## Adjusting the biaxial strain in the (001) plane to set the minimum direct gap of KTaO3 (cubic perovskite)

For KTaO3 (cubic perovskite), we searched for the biaxial strain in the (001) plane yielding a minimum direct gap of 2.683 eV within 0.010 eV, with each run calculated at the PW91 level in GPAW 26.7.0. Runs can be carried out only at -2, -1, 0, +1 and +2 %, with no intermediate settings.

Starting at 0 %, we obtain 2.760 eV.
The result lies above the target. Because the direction of change is not yet known, a second run at +2 % was performed, which gives 2.646 eV.
A straight line through the last two runs reaches the target at about +1.4 %. The nearest available setting is +1 %, which gives 2.705 eV.
No available setting reproduces 2.683 eV within the tolerance. The results for the neighbouring settings +1 % and +2 % enclose the target, and the one for +1 %, 2.705 eV, comes closest. Interpolating linearly between them places the target at about +1.4 %.